**A target effective hole mass among crystals that contain strontium**

I searched 8 crystals that contain strontium for an effective hole mass of 1.189 mₑ, allowing 0.030 mₑ either way, calculating one candidate at a time with GLLB-SC in GPAW. The structures used here had already been relaxed with r2SCAN.

Here are the candidates with their band gap, as found in earlier calculations:

| candidate | band gap (eV) |
|---|---|
| SrCa2As2 (P-3m1) | 3.186 |
| Sr3SeS2 (P-3m1) | 4.653 |
| SrI2 (fluorite) | 5.624 |
| Sr3Hf2SnO9 (P4/mmm) | 5.527 |
| BaSrCd4As4 (P-3m1) | 0.722 |
| SrMgTe2 (R-3m) | 3.448 |
| BaSrSn (half-Heusler) | 1.030 |
| Sr2AlSbO6 (Fm-3m) | 4.886 |

Earlier results show that, among crystals that contain strontium, a larger band gap mostly goes with a larger effective hole mass. This guided which candidate I tried next.

1. I started with Sr3Hf2SnO9, whose effective hole mass came out as 1.948 mₑ.
2. That is too high, so I moved to a crystal with a smaller band gap: SrCa2As2, at 3.186 eV. It gave 0.630 mₑ.
3. The last two results place the target at a band gap of about 4.179 eV on a straight line. Nearest among the remaining crystals is Sr3SeS2 (4.653 eV), which gave 0.694 mₑ.
4. The value lies below the target, so I went on to Sr2AlSbO6, whose band gap is larger (4.886 eV). It gave 1.182 mₑ.

That matches the target of 1.189 mₑ within the tolerance, which makes this crystal the one sought. The search took four runs.